### Picking a crystal by mean nearest-neighbour distance from among crystals of four elements

The question here is which of 13 crystals of four elements has a mean nearest-neighbour distance of 2.3880 Å, within 0.0300 Å. We calculate the mean nearest-neighbour distance one candidate at a time with rev-vdW-DF2 in VASP.

To guide the choice we have the mean atomic mass for all candidates, as listed here.

| candidate | mean atomic mass (u) |
|---|---|
| Ti2MoSn2Se10 (C2) | 81.25 |
| PbBi2Te2S2 (R3m) | 134.93 |
| TiPtMoSe6 (R3) | 90.30 |
| Zr2TiSe4S2 (P-3m1) | 67.81 |
| ZrHf2Pb3O9 (P4mm) | 80.92 |
| Hf2Si4Ge3C3 (P3m1) | 60.27 |
| Sc3SbTe4Se2 (Pm) | 92.50 |
| Ge2SbPTe5 (P3m1) | 104.00 |
| ReWMo2S8 (Pmm2) | 68.20 |
| PtSnTe2S2 (P2/m) | 105.52 |
| AlGaIn2Te4 (P3m1) | 104.59 |
| Re4Te6SeS (P3m1) | 135.12 |
| W3MoTe3Se5 (P3m1) | 118.76 |

Earlier results give a useful rule for crystals of four elements: where the mean atomic mass is higher, the mean nearest-neighbour distance is mostly larger as well. We let this guide the choice.

We start with AlGaIn2Te4, and its mean nearest-neighbour distance comes out as 2.7153 Å. The result exceeds the target. The next choice, ReWMo2S8, has a lower mean atomic mass of 68.20 u and gives 2.4034 Å. That settles it: this is the crystal we were looking for, found after two runs.